Looking for the number of layers that puts the band gap of SnS2 (CdI2 type) at 1.857 eV to within 0.006 eV, using r2SCAN+D3(BJ) calculations in VASP. The available settings are limited to 1, 2, 3 and 5 layers, and the answer must be sought among these.

The first run, at 2 layers, gives 1.925 eV. That is too high, and one run doesn't show which way to go, so we tried 1 layer next. It gives 1.970 eV. The last step went the wrong way, so next is 3 layers, on the other side. It gives 1.922 eV. The last step went the right way but not far enough, so we went on to 5 layers. It gives 1.853 eV. This falls within the tolerance of the target, and the search ends after four runs.